**Search for a specified density of states near the Fermi level in crystals that contain antimony**

The aim is to find, among 10 crystals that contain antimony, one whose density of states near the Fermi level equals 0.60 states/eV per atom within 0.02 states/eV per atom. Candidates are calculated one at a time with PBE+D3, using GPAW. All structures used here were relaxed beforehand with PBE. The mean atomic mass, known beforehand for all candidates, is given in the table below.

```
candidate	structure	mean atomic mass (u)
Ga3InSb2P2	Pm	78.7
In2SbN	P3m1	91.4
Ga2SbP	P3m1	73.0
GaInSbAs	R3m	95.3
InB3Sb2P2	Pm	56.6
In2SbAs3	P-6m2	96.0
GaInSbP	R3m	84.3
AuSbTe2	R3m	143.5
GaInSbAs3	P3m1	88.5
Ba2AlSb	Amm2	105.9
```

Earlier results for crystals that contain antimony show that those with a higher mean atomic mass mostly have a higher density of states near the Fermi level. This guides the choice of candidates.

We start with GaInSbAs, which gives 0.11 states/eV per atom.

Being below the target, the result calls for a higher mean atomic mass. The next candidate, AuSbTe2 at 143.5 u, gives 0.60 states/eV per atom.

This crystal meets the target, and no further candidates are examined.